Search of crystals of space group P6/mmm by maximum zone-centre phonon frequency without LO shift

Which of 11 crystals of space group P6/mmm has a maximum zone-centre phonon frequency without LO shift of 220 cm⁻¹, within 20 cm⁻¹? The maximum zone-centre phonon frequency without LO shift is calculated for one candidate at a time, with PET-OMat-S in UPET.

We already have the volume per atom of each candidate from earlier calculations. They are listed below.

```
candidate  volume per atom (Å³)
MgB2                        9.6
LaNi3Sn2                   18.7
PrRh3C2                    13.2
NbB2                        9.3
ThFe2H2                    11.6
TiGa2                      16.0
LaGa3Pd2                   18.8
CaMnCo10                   13.2
ScCo3B2                    10.2
YPd4B                      16.2
YAl3Ag2                    19.3
```

Earlier results for crystals of space group P6/mmm help here. In these, the maximum zone-centre phonon frequency without LO shift is mostly lower when the volume per atom is larger.

ScCo3B2 is calculated first. Its maximum zone-centre phonon frequency without LO shift is 670 cm⁻¹. The result is above the target. We pick a crystal with a larger volume per atom. This is YPd4B, at 16.2 Å³. It gives 587 cm⁻¹. Too high. Next is LaGa3Pd2, whose volume per atom is larger (18.8 Å³). The result is 224 cm⁻¹. This is the crystal we were looking for.